The task is to find the share of Ni replaced by Co at which MnNi6Pt (Fm-3m) has a maximum atomic spin moment of 3.11 μB, to within 0.04 μB. Calculations with PBEsol, performed in GPAW 26.7.0, provide the answer. Only the settings 0, 33.3, 66.7, 83.3 and 100 % can be used in the calculations.

Starting at 83.3 %, the value comes out as 2.76 μB.
Too low so far. To find out which way the value moves, we try 33.3 % and obtain 3.09 μB.
The result falls within the tolerance, and the search stops after two runs.